**Which of the crystals of space group C2/m has the wanted minimum direct gap**

The task: among 12 crystals of space group C2/m, find a crystal with a minimum direct gap of 1.2 eV, within 0.1 eV. Quantum ESPRESSO with LDA calculates one candidate after another. Before these calculations, the crystal structures were relaxed with r2SCAN+D3(BJ).

The known mean atomic mass of all candidates appears in the following table.

| candidate | mean atomic mass (u) |
|---|---|
| Mo2SeS3 | 61 |
| NbSeSBr2 | 73 |
| GaSe | 74 |
| AlSe | 53 |
| ZrMo2O8 | 37 |
| AlCl3 | 33 |
| YCl3 | 49 |
| SiBr3 | 67 |
| Hf2TiS6 | 66 |
| MoSeS | 69 |
| ZrHfS4 | 66 |
| InSe | 97 |

Earlier results for crystals of space group C2/m show that those with a higher mean atomic mass mostly have a smaller minimum direct gap, and this guides the choice of the next candidate.

A first calculation for AlCl3 yields 5.0 eV.

A higher mean atomic mass should bring the value down, so we try GaSe (74 u) and find 1.3 eV.

That matches the target of 1.2 eV, and the search stops after two runs.